**Screening crystals of space group Cm by band gap**

Our goal is a band gap of 0.40 eV, within 0.06 eV, among 10 crystals of space group Cm. We compute the band gap of one candidate after another with WC in Quantum ESPRESSO. PBEsol supplies the relaxed structures on which these calculations rest.

The mean atomic mass is known for all candidates. The table collects it.

\begin{tabular}{lr}
\hline
candidate & mean atomic mass (u) \\
\hline
GaInAsP & 72.6 \\
Mg3Zn5O8 & 33.0 \\
Hf2Ti3TaN6 & 63.8 \\
GaInSbP & 84.3 \\
SiGeN2O & 28.9 \\
HgPb4SeS4 & 123.7 \\
FeCo2Pd3 & 82.2 \\
YSc5GaN7 & 34.4 \\
Al3InAs4 & 61.9 \\
GaInBiP & 106.1 \\
\hline
\end{tabular}

For crystals of space group Cm, earlier results link a higher mean atomic mass to a smaller band gap in most cases. We let this steer the search. For SiGeN2O, our first candidate, the band gap is 3.70 eV. The value is too high. Next comes HgPb4SeS4, whose mean atomic mass of 123.7 u is higher, and it gives 0.42 eV. With this crystal the search is complete after two runs, since it is the one we are looking for.